We want the pressure at which Ti (hcp) has a lattice parameter c of 4.51 Å. A deviation of up to 0.01 Å is acceptable. The calculations use PET-MAD-S 1.6 in UPET. Only the settings 0, 3, 6, 9 and 12 GPa are open to us.

At 6 GPa, the first run yields 4.59 Å. At this point the value is too high. A known fact helps here: pressure usually shortens the lattice parameters. It points the search toward 9 GPa. The value for 9 GPa is 4.55 Å.

By a linear estimate, the target lies at about 12.0 GPa. The nearest setting available is 12 GPa, which yields 4.51 Å. This meets the target within the tolerance. The search took three runs.